Among 8 crystals that contain tellurium, we look for an effective electron mass of 0.757 mₑ, within 0.020 mₑ. The effective electron mass of each candidate is calculated in turn, with revTPSS in VASP. Before these calculations, the structures had been relaxed with PBE, which is not the method used for the values here. From earlier calculations we already know the minimum direct gap of every candidate. These values are collected in the following table.

| candidate | structure | minimum direct gap (eV) |
|---|---|---|
| Li2SnTeO6 | R3 | 2.01 |
| Zn7Te5Se2 | R3m | 0.71 |
| Li2ZrTeO6 | R3 | 3.39 |
| ZnCdTe2 | R3m | 0.83 |
| Cd3TeSeS | Imm2 | 0.62 |
| Li2PbTeO6 | R3 | 1.24 |
| Li2GeTeO6 | R3 | 2.02 |
| Cd6HgTe7 | R3m | 0.39 |

Earlier results for crystals that contain tellurium suggest a trend: a larger minimum direct gap usually comes with a larger effective electron mass. The choice of candidates follows this trend.

The search starts at Li2PbTeO6, and the effective electron mass we obtain is 0.441 mₑ. The result is below the target, so the next candidate should have a larger minimum direct gap. We take Li2GeTeO6, whose minimum direct gap is 2.02 eV, and get 0.507 mₑ. That is too low, so we turn to a crystal with a larger minimum direct gap: Li2ZrTeO6, with 3.39 eV. It gives 0.770 mₑ. This result agrees with 0.757 mₑ within the tolerance, and the search ends with this crystal after three runs.